Which of the 10 films that contain oxygen reaches an electron affinity of 5.6 eV, within 0.1 eV? The candidates are calculated in turn with PBE, using VASP. The calculations use structures that had previously been relaxed with PBEsol.

The following table gives the band gap of the candidates, as obtained in earlier calculations.

| candidate | crystal structure | film | band gap (eV) |
|---|---|---|---|
| CdSnO3(11-20) | R-3 | 8.2 Å | 1.252 |
| TaAlO4(010) | Pbcn | 16.9 Å | 3.316 |
| NaNbO3(11-20) | R3c | 11.0 Å | 2.532 |
| AlInO3(010) | Cc | 12.1 Å | 2.157 |
| MgO(110) | – | 10 Å, Mg at the surface | 2.077 |
| Sc2Si2O7(110) | C2/m | 10.2 Å | 4.253 |
| YNbO4(010) | C2/c | 16.4 Å | 3.266 |
| ZrGeO4(001) | I4_1/a | 7.9 Å | 3.954 |
| Nb2O5(010) | Pmmn | 19.3 Å | 1.269 |
| LiTaO3(11-20) | R3c | 5.1 Å | 3.951 |

Among films that contain oxygen, a larger band gap has mostly been found together with a smaller electron affinity in earlier results. The search makes use of this.

1. For NaNbO3(11-20), taken first, the result is 3.9 eV.
2. This is too low, so a crystal with a smaller band gap is chosen next: CdSnO3(11-20), with a band gap of 1.252 eV. It gives 5.6 eV.

The result falls within the tolerance, and the search among the crystals stops here after two runs.